## Pressure as a control parameter for the volume per atom of MgO (rock salt)

Aim of this experiment: find the pressure that brings the volume per atom of MgO (rock salt) to 9.398 Å³ (tolerance 0.020 Å³). Method: rigid-ion Morse, as implemented in LAMMPS. The runs can only be carried out at the following settings: 0, 1.5, 3 and 4.5 GPa.

The starting point is 0 GPa, with a result of 9.530 Å³. Known from physics: pressure lowers the volume per atom. With the current value too high, the search moves to 3 GPa and obtains 9.368 Å³.

Since the results at 0 GPa and 3 GPa bracket the target, the next run is at 1.5 GPa, in between. Result: 9.447 Å³. The target of 9.398 Å³ is enclosed by the results for 1.5 GPa and 3 GPa, two neighbouring settings, but the tolerance is met by neither. The nearer result belongs to 3 GPa and is 9.368 Å³. If one joins the two results by a straight line, it crosses the target at about 2.4 GPa.

The table that follows records each run in turn, in the order of execution.

```
pressure (GPa),volume per atom (Å³)
0,9.530
3,9.368
1.5,9.447
```